We want the strain along [010] under uniaxial stress that brings the volume per atom of NaLiGa2Se4 (C222_1) to 25.659 Å³, allowing 0.010 Å³ either way. Calculations with PBEsol in the unnamed code settle this. We can only run the calculation at 0, +0.5, +1 and +1.5 %.

To begin with, we calculate at 0 % and get 25.464 Å³. So far the result is too low. We know that stretching a crystal usually gives it more volume, and that points the search toward +0.5 %. The run with +0.5 % gave 25.532 Å³. A linear estimate based on the last two runs gives about +1.43 %. The closest available choice is +1.5 %, which yields 25.661 Å³. This is close enough to the target of 25.659 Å³, and the search ends after three runs.

All of the runs mentioned above are gathered in the following table, in the order they were made.

```
strain (%)	volume per atom (Å³)
0	25.464
0.5	25.532
1.5	25.661
```